This search looks for the strain along [0001] under uniaxial stress that gives KSrCO3F (P-6m2) a minimum optical phonon frequency of 73.90 cm⁻¹ ± 0.80 cm⁻¹. The runs are made with r2SCAN in the unnamed plane-wave code. Results can be obtained at -0.75, 0, +0.75 and +1.5 % only.

The first run, at 0 %, gives 65.44 cm⁻¹.

The value is below the target. With one point the direction is unknown. A second run at −0.75 % gives 57.65 cm⁻¹.

The linear estimate from the last two runs is about +0.81 %. The next run uses the nearest available setting, +0.75 %, and gives 70.64 cm⁻¹.

The direction was right, but the step was too small. The next run is at +1.5 % and gives 73.97 cm⁻¹.

This meets the target of 73.90 cm⁻¹. The search took four runs.